We search 10 germanium-doped crystals that contain nitrogen for a substitution energy of 0.730 eV within 0.100 eV, computing one candidate at a time with PBE in VASP 6.6.1. Earlier calculations give the change in volume per atom for every candidate. We collect these values in the following table.

```
candidate	crystal structure	defect	change in volume (%)
AlGa2N3	R3	Ge-doped, cell of 48 atoms	0.9
Al4GaInN6	P3m1	Ge-doped, cell of 36 atoms	1.2
AlN	wurtzite	Ge-doped, −1.5% biaxial strain in the (0001) plane, cell of 36 atoms	1.3
Al2Ga2P3N	C2	Ge-doped, cell of 32 atoms	4.8
AlGa4B3N8	Pmm2	Ge-doped, cell of 32 atoms	0.4
Al2GaInN4	I-4	Ge-doped, cell of 32 atoms	1.4
Al2PN	P3m1	Ge-doped, cell of 36 atoms	1.8
InAlN2	Pmc2_1	Ge-doped, +0.8% biaxial strain in the (001) plane, cell of 32 atoms	-0.5
ScGaN2	R-3m	Ge-doped, cell of 28 atoms	-0.2
ScInN2	P-3m1	Ge-doped, cell of 36 atoms	-1.4
```

Among germanium-doped crystals that contain nitrogen, those with a larger change in volume per atom mostly have a higher substitution energy in earlier results, and this guides our choice.

The search begins with Ge-doped Al2Ga2P3N. The calculation yields a substitution energy of 2.598 eV. That is too high, so the next candidate has a smaller change in volume per atom: Ge-doped Al2PN, with 1.8 %. It gives 2.162 eV. The value is too high. Next is Ge-doped ScGaN2, whose change in volume per atom of -0.2 % is smaller, and the result is 1.691 eV. Since the value exceeds the target, Ge-doped ScInN2 comes next, with a smaller change in volume per atom of -1.4 %. It gives 0.605 eV. The value is too low. Next is Ge-doped InAlN2, whose change in volume per atom of -0.5 % is larger, and the result is 0.680 eV. The value is close enough to 0.730 eV, so this crystal is the answer.